For In2PN (P3m1), the strain along [1-100] under uniaxial stress is varied until the calculated volume per atom equals 20.663 Å³ within 0.009 Å³. All runs use MACE-MPA-0 in MACE. Calculations are available only at the settings -0.8, 0, +0.8 and +1.6 %.

The search begins at 0 %, where the result is 20.605 Å³. At this stage the value was too low. It is known that stretching a crystal usually gives it more volume. The search therefore turned to +1.6 %, and the result was 20.727 Å³. From the last two runs, a linear estimate puts the target at roughly +0.76 %. At +0.8 %, the nearest setting available, the result is 20.666 Å³. This is close enough to the target of 20.663 Å³, and the search stops.